Calculations in MACE 0.3.16 with MACE-MPA-0 give the maximum zone-centre phonon frequency without LO shift of one candidate at a time. The search covers 11 crystals that contain sulfur. The target is 165.1 cm⁻¹, within 8.0 cm⁻¹. For every candidate, the mean atomic mass is known in advance:

| candidate | mean atomic mass (u) |
|---|---|
| TaVS5 (I4mm) | 56.03 |
| Sn4PbS5 (I4/mmm) | 84.23 |
| Mg2SeS (P-4m2) | 39.91 |
| ZnCdHgS3 (P3m1) | 79.09 |
| GeSnS2 (P4/mmm) | 63.86 |
| GeSn2S3 (P-3m1) | 67.70 |
| ZnPb3Te2S2 (P4/mmm) | 125.79 |
| Sn4TeSeS2 (C2/m) | 93.19 |
| Zr2HfGeS8 (C222) | 57.50 |
| Mg2CdSe2S (Imm2) | 58.50 |
| Zr2HfSnS8 (I-4) | 61.34 |

Earlier results for crystals that contain sulfur show a trend. Those with a higher mean atomic mass mostly have a lower maximum zone-centre phonon frequency without LO shift. This guides the choice.

1. For Zr2HfGeS8, the first candidate, the calculation gives 363.9 cm⁻¹.
2. The value is above the target. Next is ZnPb3Te2S2, with a higher mean atomic mass of 125.79 u. It gives 153.3 cm⁻¹.
3. The value is below the target. Next is Sn4TeSeS2, with a lower mean atomic mass of 93.19 u. It gives 163.4 cm⁻¹.

That is close enough to 165.1 cm⁻¹. The search ends after three runs.